## Tuning the density of Bi4AsTe4Br (C2/m) by share of Te replaced by Se

We searched for the share of Te replaced by Se that brings the density of Bi4AsTe4Br (C2/m) to 7.94 g/cm³ within 0.01 g/cm³, calculating each setting with PBEsol+D3(BJ) in SIESTA. The available runs are restricted to 0, 25, 50, 75 and 100 %, and intermediate settings were not computed.

We started at 75 %, which gives 7.89 g/cm³. The value is below the target, but a single run gives no direction, so we tried 50 % next and obtained 7.94 g/cm³. The result falls within the tolerance, so no further runs are needed. In total the search took two runs.